Which of 15 crystals that contain platinum has a net spin moment per atom of 1.504 μB (tolerance 0.060 μB)? Candidates are evaluated sequentially with AM05 in VASP.

The density of states near the Fermi level of the candidates, known from previous calculations, is listed below.

```
candidate	structure	DOS within 0.2 eV of the Fermi level (states/eV per atom)
Mn2Ni5Pt	P4/mmm	1.11
PtReSb	half-Heusler	1.54
MnCoNiPt	Pmmm	1.23
MnAgPtGe	F-43m	0.36
CoNiCu3Pt	P4mm	1.09
CoPt	P4/mmm	1.11
CoNiPtRu3	P4mm	1.35
MnNiPdPt	Pmmm	0.98
Co3Pt	Cu3Au type	1.22
Ni3Pt	Cu3Au type	1.65
NiPt	R-3m	1.52
MnFe2NiPt2	P4/mmm	0.92
Fe2Co3Pt3	P-4m2	0.88
MnFeNiPt	Pmmm	1.27
MnFe2CoPt2	P4/mmm	0.74
```

Earlier results for crystals that contain platinum show that a higher density of states near the Fermi level mostly accompanies a smaller net spin moment per atom. This trend guides the choice of candidates. The first calculation, for CoNiCu3Pt, yields 0.350 μB. The result is too low. Next is a crystal with a lower density of states near the Fermi level: MnFe2CoPt2, with 0.74 states/eV per atom. It gives 1.961 μB. A linear estimate in density of states near the Fermi level gives about 0.84 states/eV per atom. The best match left is Fe2Co3Pt3 (0.88 states/eV per atom), with 1.492 μB. This is the crystal that was sought, and the search ends.